Worked exercise: using PBEsol in VASP, determine the biaxial strain in the (001) plane for which the density of ZrTiO4 (I-4m2) equals 4.43 g/cm³ to within 0.01 g/cm³. It should be borne in mind that the computations are limited to -1, 0, +1 and +2 %.

At +2 % the calculation gives 4.34 g/cm³. As the current value is too low and stretching a crystal usually lowers its density, the search moves to +1 %. This gives 4.37 g/cm³.

A linear estimate from the last two runs puts the target at roughly -1.0 %. The nearest setting we can use is -1 %, and there the result is 4.43 g/cm³. This meets the target of 4.43 g/cm³ within the tolerance, and the search ends after three runs.